A chosen lattice parameter a for In4SbP3 (P-43m), reached by varying the share of P replaced by As

The aim is to find the share of P replaced by As at which In4SbP3 (P-43m) has a lattice parameter a of 6.175 Å, to within 0.008 Å. The runs use r2SCAN in VASP. Keep in mind that runs are restricted to 0, 33.3, 66.7 and 100 %.

At 100 %, the result is 6.226 Å. We started at the end of the range, and the result came out too high. That leaves settings on one side only. Next is 33.3 %, which gives 6.119 Å. A linear estimate from the last two points puts the target near 68 %. We run the closest available setting, 66.7 %, and get 6.172 Å. This meets the target, and we stop.